Goal: a formation energy of -0.4430 eV/atom, within 0.1000 eV/atom, among 13 crystals of space group I-42m. One candidate per run, calculated with r2SCAN in VASP 6.6.1. The following mean nearest-neighbour distances come from earlier calculations on the candidates.

```json
[
  {"candidate": "ZnIn2Te4", "mean nearest-neighbour distance (Å)": 2.712},
  {"candidate": "Zn2AgBO4", "mean nearest-neighbour distance (Å)": 1.722},
  {"candidate": "LaLuY2O6", "mean nearest-neighbour distance (Å)": 2.236},
  {"candidate": "ScTi2AuO6", "mean nearest-neighbour distance (Å)": 2.040},
  {"candidate": "Ga2CdGeAs4", "mean nearest-neighbour distance (Å)": 2.470},
  {"candidate": "Mg2GaCuTe4", "mean nearest-neighbour distance (Å)": 2.662},
  {"candidate": "HfZnCu2Se4", "mean nearest-neighbour distance (Å)": 2.443},
  {"candidate": "Cs3TaO8", "mean nearest-neighbour distance (Å)": 1.918},
  {"candidate": "GaAgHg2S4", "mean nearest-neighbour distance (Å)": 2.393},
  {"candidate": "Mg2ScCuS4", "mean nearest-neighbour distance (Å)": 2.381},
  {"candidate": "LuY2ScO6", "mean nearest-neighbour distance (Å)": 2.196},
  {"candidate": "Cu2ZnSnS4", "mean nearest-neighbour distance (Å)": 2.320},
  {"candidate": "K3AsS4", "mean nearest-neighbour distance (Å)": 2.540}
]
```

Earlier results for crystals of space group I-42m indicate that those with a larger mean nearest-neighbour distance mostly have a higher formation energy, and the search uses this.

The first candidate is Cu2ZnSnS4, with a formation energy of -0.5812 eV/atom. To raise the result, Mg2ScCuS4 is tried, with a larger mean nearest-neighbour distance of 2.381 Å. It gives -1.4840 eV/atom. Against the rule of thumb, Mg2ScCuS4 moved the result away from the target. Mean nearest-neighbour distance alone does not decide, and the search goes on. To raise the result, Mg2GaCuTe4 is tried, with a larger mean nearest-neighbour distance of 2.662 Å. It gives -0.6673 eV/atom. This is too low, so the next candidate has a larger mean nearest-neighbour distance: ZnIn2Te4, with 2.712 Å. It gives -0.5023 eV/atom. The crystal therefore meets the target -0.4430 eV/atom, which completes the search.